Among 14 films with (11-20) faces, I looked for one with an ionisation energy of 9.8 eV within 0.1 eV, calculating the ionisation energy with r2SCAN in VASP for one candidate at a time. From earlier calculations, I compiled the band gap of all candidates, as listed below.

| candidate | crystal structure | film | band gap (eV) |
|---|---|---|---|
| Zn3Te2Se(11-20) | P3m1 | 6.4 Å | 2.08 |
| Rb2PtC2(11-20) | P-3m1 | 5.5 Å | 0.69 |
| Sc2SeC(11-20) | R3m | 5.6 Å | 1.04 |
| Al2GaAsP2(11-20) | P3m1 | 3.9 Å | 2.40 |
| Sn2Pb3Se4S(11-20) | R3m | 6.4 Å | 0.64 |
| TiSiC2(11-20) | P3m1 | 8.1 Å | 1.21 |
| Ga2In3As5(11-20) | R3m | 8.4 Å | 1.30 |
| LuYO3(11-20) | P3m1 | 3.6 Å | 3.21 |
| CsAsF6(11-20) | R-3 | 7.4 Å | 6.70 |
| InB3Sb2P2(11-20) | R3m | 7.4 Å | 0.76 |
| GaAlN2(11-20) | R3m | 7.8 Å | 2.32 |
| In5Sb2AsP2(11-20) | R3m | 8.7 Å | 1.17 |
| MgCd2Te2Se(11-20) | P3m1 | 6.7 Å | 2.25 |
| Al2InSb3(11-20) | P3m1 | 8.9 Å | 1.06 |

Earlier results for films with (11-20) faces show that those with a larger band gap mostly have a higher ionisation energy. I used this trend to guide the choice of candidates. My first calculation was for InB3Sb2P2(11-20), giving 5.1 eV. Since the result is below the target, the next candidate was LuYO3(11-20), with a larger band gap of 3.21 eV. This gave 4.9 eV. For LuYO3(11-20) the value moved away from the target rather than toward it. The band gap therefore does not account for everything, but I kept using it as a guide. With the result too low, I selected CsAsF6(11-20), which has a larger band gap of 6.70 eV. It yielded 9.8 eV. This agrees with 9.8 eV within the tolerance, so no further candidates needed to be examined.